The mean nearest-neighbour distance of Cu2HgSnTe4 (Fmm2) depends on the share of Cu replaced by Ag. We look for the share of Cu replaced by Ag that gives 2.648 Å, within 0.002 Å. For this we run PET-MAD-S 1.6 calculations in UPET. The calculations can be done only at 0, 25, 50, 75 and 100 %.

The first run is at 25 %. It gives 2.654 Å. This value is too high. One run does not show which way to go. So we make a second run at 75 %. It gives 2.725 Å. The last step went the wrong way. So the next run is at 0 %, on the other side. It gives 2.648 Å. The value lies within the tolerance. We stop after three runs.